We search 10 crystals of space group C2/m for one with a band gap of 4.4 eV, within 0.1 eV. One candidate at a time is calculated with LDA in SIESTA. Before these calculations, the structures had been relaxed with PBEsol, which is a different method. For every candidate, the mean atomic mass is already known. It is listed in the table below.

```
candidate  mean atomic mass (u)
NaZnGa8                    64.6
Ag3BiSe4                  106.1
Sc4AlGaN6                  30.0
ZnGeO3                     37.2
Zr3Hf2O10                  52.7
Zn2As2O7                   35.7
TaNO                       70.3
RhIr3                     169.9
W3MoSi8                    72.7
MgSiO3                     20.1
```

For crystals of space group C2/m, earlier results give a useful rule: when the mean atomic mass is higher, the band gap is mostly smaller. The choice below follows this rule.

1. First, TaNO is calculated. The result is a band gap of 2.1 eV.
2. Too low. Following the rule of thumb, we pick MgSiO3, with a lower mean atomic mass of 20.1 u. The result is 4.4 eV.

This crystal meets the target of 4.4 eV within the tolerance. The search ends here, after two runs.